This entry searches 11 sheets that contain iodine for one with a band gap of 4.95 eV, within 0.10 eV. Candidates are calculated one by one with PBEsol in the unnamed plane-wave code.

The mean nearest-neighbour distance of each candidate is known from earlier calculations. The table lists them.

```
candidate,mean nearest-neighbour distance (Å)
CrIO,2.1952
PbICl,2.9901
MgCdI4,2.9251
Ba3ICl5,3.0779
ThTe2I2,2.9841
SrIF,2.7814
Cr2I5Br,2.6149
CrIBr2,2.5309
YTe2I2,2.8605
HfTe2I2,2.8274
Pb3ICl5,2.9233
```

Earlier results for sheets that contain iodine show that a larger mean nearest-neighbour distance mostly goes with a larger band gap. This guides the choice.

The first candidate is Cr2I5Br. Its band gap is 1.28 eV. That is too low. So the next candidate has a larger mean nearest-neighbour distance: Ba3ICl5, with 3.0779 Å. It gives 4.95 eV. This is the crystal searched for. The search ends.